Using r2SCAN in VASP 6.6.1, we search for the strain along [001] under uniaxial stress at which the volume per atom of Ga2Se3 (Cc) comes to 25.267 Å³, allowing a deviation of 0.030 Å³. The calculations cover only the settings -2, -1, 0, +1 and +2 %.

The search opens with a run at 0 %. It yields 25.149 Å³. So far the value is too low. Given that stretching a crystal usually gives it more volume, the search turns to +2 %, where the calculation yields 25.417 Å³. A straight line through the two latest runs meets the target near +0.9 %. The closest setting on offer is +1 %. It returns 25.282 Å³. With this value inside the tolerance, the search stops. It takes three runs in all.